Crystals with the antifluorite structure with a target density: a computational search

The aim is to find, among 12 crystals with the antifluorite structure, a crystal whose density equals 6.5 g/cm³ to within 0.4 g/cm³. Candidates are evaluated successively by r2SCAN calculations with VASP 6.6.1. The mean atomic mass of each candidate, already known, is listed below.

\begin{tabular}{lr}
\hline
candidate & mean atomic mass (u) \\
\hline
Li2Sn & 44.20 \\
Mg2C & 20.21 \\
In2Au & 142.20 \\
In2Cu & 97.73 \\
Ca2C & 30.72 \\
Ag2Pb & 140.98 \\
Cu2Ge & 66.57 \\
Ta2Ni & 140.20 \\
Rh2Sb & 109.19 \\
Pt2Si & 139.41 \\
Ni2Si & 48.49 \\
In2Ag & 112.50 \\
\hline
\end{tabular}

Within crystals with the antifluorite structure, a higher mean atomic mass has mostly been found together with a higher density in previous results, and this observation informs which candidate is examined next. The initial candidate, Ca2C, returns a density of 2.5 g/cm³. This result is too low, so a crystal with a higher mean atomic mass is chosen next: Cu2Ge, with a mean atomic mass of 66.57 u. It gives 7.5 g/cm³. A linear estimate from the two most recent results suggests a mean atomic mass of approximately 59.40 u. The nearest remaining candidate is Ni2Si, with 48.49 u, which yields 6.6 g/cm³. Accordingly, this is the crystal in question, and the search ends here.